The biaxial strain in its plane at which HfSe2 (single layer) has the wanted band gap

The question is which biaxial strain in its plane gives HfSe2 (single layer) a band gap of 0.57 eV, to within 0.02 eV. I answered it with PBEsol calculations in ABINIT. Runs are only available at 0, +1, +2 and +4 %.

A first run at 0 % gives 0.44 eV.
The value from the first run, at the edge of the available settings, is too low. That leaves one direction only, and +1 % gives 0.57 eV.
That is close enough, so the search stops after two runs.